For Sb2PCl (P3m1), the pressure was sought at which the volume per atom equals 22.295 Å³ to within 0.100 Å³, using VASP with PBEsol. Of all conceivable settings, runs are possible only at 0, 1.5, 3 and 6 GPa.

At 0 GPa, the first calculation yielded 24.653 Å³. It is known that pressure lowers the volume per atom. Because the current value is too high, 1.5 GPa was chosen next, and it yielded 23.881 Å³.

A straight line through the last two runs reaches the target at about 4.6 GPa. The nearest available setting, 6 GPa, gave 22.227 Å³. The required value of 22.295 Å³ is reproduced within the tolerance. No further settings were tried.